## Screening crystals that contain nitrogen for a target effective electron mass

The aim here is to find which of 10 crystals that contain nitrogen has an effective electron mass of 0.278 mₑ within 0.010 mₑ, calculating the effective electron mass with optB88-vdW in SIESTA for one candidate at a time. Before these calculations, all structures were relaxed with r2SCAN. Earlier calculations give the minimum direct gap of every candidate, and these values are collected in the following table.

| candidate | minimum direct gap (eV) |
|---|---|
| Y2Sc2InN5 (C2/m) | 1.26 |
| YSc2In2N5 (Imm2) | 1.00 |
| YScInN3 (C2/m) | 1.12 |
| YScGaN3 (C2/m) | 1.11 |
| Sc2Ga2InN5 (C2/m) | 2.04 |
| YScAlN3 (C2/m) | 1.16 |
| Sc2Al2InN5 (C2/m) | 2.04 |
| Ba2AuN (R3m) | 0.98 |
| Y6ScInN8 (C2/m) | 0.75 |
| Si5GeN8 (I-4) | 3.94 |

Earlier results for crystals that contain nitrogen show that those with a larger minimum direct gap mostly have a larger effective electron mass, and this guided the choice of candidates. For YScInN3, the first candidate, the calculated effective electron mass is 0.385 mₑ. Since the result lies above the target, the next candidate has a smaller minimum direct gap. It is Y6ScInN8, at 0.75 eV, and it gives 0.273 mₑ. That matches 0.278 mₑ within the tolerance, so this crystal is the one being looked for.